Sought: the strain along [001] under uniaxial stress at which the volume per atom of Ti2FeMo (P2/m) reaches 14.477 Å³, within 0.010 Å³. This is answered by calculations with PBE in Quantum ESPRESSO. Calculations are possible at -2, -1, 0, +1 and +2 % and at no other setting.

The first run is made at +2 %. Result: 14.674 Å³. So far the result is too high. It is known that stretching a crystal usually gives it more volume. The next setting was therefore 0 %, which gave 14.560 Å³. The last two runs, joined by a straight line, point to about -1.5 %. At -1 %, the nearest available, 14.506 Å³ is obtained. A straight line through the last two runs reaches the target at about -1.5 %. The nearest available setting, -2 %, gives 14.452 Å³. The search ends without a match. Between -2 % and -1 %, which are adjacent settings, the target of 14.477 Å³ is crossed, but neither result is within the tolerance. Closest: -2 %, giving 14.452 Å³. By linear interpolation, the target would be reached at about -1.5 %.